Calculations with r2SCAN in GPAW were used to find, among 13 crystals of four elements, one whose effective hole mass is 0.475 mₑ, within 0.060 mₑ. One candidate was calculated at a time. Before these calculations, the structures were relaxed with PBEsol. From earlier calculations, the following values of band gap are available for the candidates:

<table>
<tr><th>candidate</th><th>structure</th><th>band gap (eV)</th></tr>
<tr><td>KNa2BiF6</td><td>Fm-3m</td><td>3.793</td></tr>
<tr><td>AlGaIn4P6</td><td>Cm</td><td>1.498</td></tr>
<tr><td>MgZnSi2O6</td><td>R3</td><td>5.412</td></tr>
<tr><td>Ba2WPbO6</td><td>I4/m</td><td>2.239</td></tr>
<tr><td>AlAgAs2P2</td><td>C2</td><td>1.150</td></tr>
<tr><td>AlGaSbAs</td><td>R3m</td><td>0.865</td></tr>
<tr><td>Rb2TeI3Cl3</td><td>R3m</td><td>2.032</td></tr>
<tr><td>YScAlN3</td><td>P3m1</td><td>0.730</td></tr>
<tr><td>Al2GaAsP2</td><td>I-4m2</td><td>1.859</td></tr>
<tr><td>MgGaInTe4</td><td>I-4</td><td>1.576</td></tr>
<tr><td>ZrTiPb2O6</td><td>R3m</td><td>2.951</td></tr>
<tr><td>MgCd3Se2S2</td><td>Cm</td><td>1.548</td></tr>
<tr><td>B4SbAsP2</td><td>Pmm2</td><td>0.776</td></tr>
</table>

In the search, use was made of earlier results for crystals of four elements, which show that a larger effective hole mass is mostly found together with a larger band gap.

A value of 0.623 mₑ was obtained for ZrTiPb2O6, the first candidate. The result exceeded the target, and Rb2TeI3Cl3, whose band gap was 2.032 eV, was chosen for its smaller band gap. It gave 1.491 mₑ. The result for Rb2TeI3Cl3 moved away from the target, against the rule of thumb, so the band gap is not all that counts. The search was continued. To bring the result down, YScAlN3 was taken next, as its band gap of 0.730 eV is smaller. It gave 0.443 mₑ. This agrees with the target of 0.475 mₑ within the tolerance, and the search was concluded with this crystal. In total, three runs were made.